The question is which of 8 sheets that contain tin has a minimum direct gap of 0.494 eV, within 0.050 eV. The minimum direct gap is calculated for one candidate at a time with rev-vdW-DF2 in VASP 6.6.1.

Values of the mean nearest-neighbour distance are available for every candidate from prior calculations. They are given in the table.

```
candidate          form  mean nearest-neighbour distance (Å)
SnS2       single layer                                2.590
Sn3Se5S        2 layers                                2.682
PtSnSe3S   single layer                                2.509
V2Sn3O8        3 layers                                1.836
SnPbTe2        3 layers                                2.983
GeSnSe2S2      2 layers                                2.536
Ge3SnSe4       2 layers                                2.594
SnPbTeSe   single layer                                2.884
```

Earlier results for sheets that contain tin show that those with a larger mean nearest-neighbour distance mostly have a smaller minimum direct gap. This guides the choice of the next candidate.

The search begins with Ge3SnSe4. Its minimum direct gap is 1.091 eV. Being above the target, the result points to a crystal with a larger mean nearest-neighbour distance. For SnPbTeSe, with 2.884 Å, the calculation gives 0.486 eV. The search ends with SnPbTeSe, which gives 0.486 eV and thus meets the target of 0.494 eV.